# Matching a target minimum direct gap within crystals that contain nitrogen

Using G0W0@PBE in VASP, I calculate the minimum direct gap of 10 crystals that contain nitrogen one at a time until one reaches 1.959 eV within 0.200 eV. Before these calculations, I relaxed the crystal structures with PBE. Below, each candidate is listed with its mean atomic mass, which I already have.

| candidate | mean atomic mass (u) |
|---|---|
| GaAlN2 (R3m) | 31 |
| Y3GaN4 (P3m1) | 49 |
| YSc2InN4 (Pmm2) | 44 |
| Sc2AlInN4 (Pmmm) | 36 |
| Sc3InN4 (Cmmm) | 38 |
| Sc2GaN3 (P-3m1) | 34 |
| ScBN2 (R3m) | 21 |
| AlB2N3 (Cmc2_1) | 15 |
| SiGeN2O (P2_1) | 29 |
| Li2HfN2 (P-3m1) | 44 |

Earlier results for crystals that contain nitrogen show that those with a higher mean atomic mass mostly have a smaller value of minimum direct gap. I use this to choose the next candidate.

The search begins with GaAlN2. Its minimum direct gap is 3.856 eV.

Above the target. A crystal with a higher mean atomic mass comes next, Li2HfN2 with 44 u, giving 3.612 eV.

The result is above the target. Next is Y3GaN4, with a higher mean atomic mass of 49 u, which gives 1.857 eV.

That matches the target of 1.959 eV within the tolerance, and I stop after three runs.